At which share of O replaced by S does the refractive index at 193 nm of BeO (P4_2/mnm) reach 2.263, within 0.090? We answer this with MVS calculations in VASP 6.6.1. All structures had been relaxed with HSE06 before these calculations. Runs can be performed at 0, 25, 87.5 and 100 %, but not at any intermediate setting.

We start at 0 %, which gives 1.765. The first run used an end setting of the range and gave a value that is too low, so only settings on one side remain. We therefore continue with 87.5 %, which gives 3.350.

Drawing a straight line through the latest two points puts the target near 27 %. At 25 %, the closest setting, the result is 2.257. This lies within the tolerance, which completes the search.